Here we look for a crystal with a minimum direct gap of 6.153 eV, within 0.200 eV, among 12 crystals that contain aluminium. One candidate at a time is calculated with HSE06@PBE using GPAW 26.7.0. The structures used here were relaxed beforehand with a different method, LDA.

The following table shows the mean atomic mass of each candidate, known in advance.

| candidate | structure | mean atomic mass (u) |
|---|---|---|
| Al3AsP2 | I-4m2 | 36.30 |
| Al2SbAs | R3m | 62.66 |
| Al5InN6 | P3m1 | 27.81 |
| TaAlO4 | P-4m2 | 45.32 |
| AlGa6InAs8 | I-42m | 72.47 |
| LuYAl2O6 | I-42m | 41.38 |
| Al2O3 | R3m | 20.39 |
| Li3AlGa2O6 | C2/m | 23.60 |
| TaAlPb2O6 | P4/mmm | 71.83 |
| Al3As2P | I-4m2 | 43.63 |
| Al2O3 | C2/m | 20.39 |
| AlInO3 | C2/m | 37.96 |

Earlier results for crystals that contain aluminium show that those with a higher mean atomic mass mostly have a smaller minimum direct gap. We can use this to guide the choice. The first candidate is Al3As2P, and its minimum direct gap comes out as 2.506 eV. Because the result is too low, we choose Al2O3 (R3m), whose mean atomic mass of 20.39 u is lower. Its result is 6.162 eV. Here we have found the crystal we wanted, after two runs.